Problem: at which pressure does the volume per atom of W3MoTe8 (Pm) reach 22.1 Å³, within 0.1 Å³? We answer this with PBE+D3(BJ) calculations in VASP. Calculations are available only at the following settings: 0, 2, 4 and 8 GPa.

The first run, at 0 GPa, gives 24.6 Å³. The value so far is too high. Because pressure lowers the volume per atom, the next setting should lie on the side this indicates, so we try 2 GPa. It gives 23.7 Å³. Fitting a straight line to the last two results puts the target at roughly 5.6 GPa. Running at 4 GPa, the nearest setting, gives 23.1 Å³. Drawing a straight line through the last two points gives an estimate of about 7.3 GPa. We run the nearest setting, 8 GPa, and get 22.1 Å³. We have reached the target of 22.1 Å³ within the tolerance, so we stop.